This part searches for a value of the pressure that brings the effective electron mass of H4SeC7 (Pbca) to 1.63 mₑ. Results within 0.07 mₑ count as a match. The method is HSE06+D3, and the program is VASP. We were limited to runs at 0, 1, 2 and 4 GPa.

The first calculation is at 0 GPa. The result is 2.66 mₑ. A value above the target at the end of the range leaves only one direction open. The run with 2 GPa comes next and gives 1.65 mₑ. This is within the tolerance. The search is complete.